The aim here is to find the biaxial strain in the (10-10) plane at which the minimum direct gap of Si3Ge3N8 (R3) reaches 2.44 eV, within 0.03 eV. This is done with calculations using PBE in VASP. Only a fixed set of settings is available for the runs, namely -1.2, 0, +1.2 and +2.4 %.

At 0 %, the first calculation gives 2.91 eV. The result lies above the target, but with only one run it is not clear which way to move. A second run at -1.2 % gives 3.04 eV. The last step went the wrong way, so the next run is at +1.2 %, on the other side. It gives 2.71 eV. Following a straight line through the last two points, the target should be reached at about +3.2 %. At +2.4 %, the closest setting available, the result is 2.43 eV. The result is within the tolerance, so the search is complete after four runs.

The following table gathers every run from this section, listed in the order they were made.

```
strain (%)  minimum direct gap (eV)
0                              2.91
-1.2                           3.04
1.2                            2.71
2.4                            2.43
```